Sought: a crystal among 12 films that contain iron whose net spin moment per atom is 0.374 μB, within 0.070 μB. The net spin moment per atom is obtained with PBE in GPAW, for one candidate at a time. For each candidate, the density of states near the Fermi level had already been calculated. These values are collected in the table below.

| candidate | crystal structure | film | DOS within 0.2 eV of the Fermi level (states/eV per atom) |
|---|---|---|---|
| FeCo3(110) | P4/mmm | 7.1 Å | 1.24 |
| MnFeGe4(100) | I422 | 5.9 Å | 0.63 |
| FeCu3(110) | P4/mmm | 5.4 Å | 0.75 |
| FeCoB2(010) | Pmc2_1 | 3.9 Å | 0.95 |
| ZnFeCo2(110) | P4/mmm | 6.1 Å | 1.00 |
| FeNiPt2(110) | P4/mmm | 7.7 Å | 1.33 |
| VFeB2(010) | Amm2 | 4.5 Å | 1.05 |
| Mn2FeGe(100) | Ama2 | 8.3 Å | 1.00 |
| MnFeNi2(110) | P4/mmm | 3.7 Å | 0.98 |
| MnFe6(100) | C2/m | 4.4 Å | 1.30 |
| LiCdFe2As2(100) | – | 8 Å, Cd at the surface | 0.66 |
| FeNiB2(010) | Amm2 | 8.8 Å | 0.52 |

In the earlier results for films that contain iron, the net spin moment per atom was mostly larger for crystals whose density of states near the Fermi level is higher. This trend guided the order in which candidates were examined.

First, MnFeNi2(110) is calculated, giving a net spin moment per atom of 2.089 μB.

The last value lies above the target. Moving to a lower density of states near the Fermi level, MnFeGe4(100) (0.63 states/eV per atom) is calculated, and 0.618 μB is obtained.

A straight line through the last two results puts the target at a density of states near the Fermi level of about 0.57 states/eV per atom. Of the remaining candidates, FeNiB2(010) comes closest with 0.52 states/eV per atom, and it gives 0.336 μB.

The target 0.374 μB is thereby met, so this crystal was taken as the one looked for.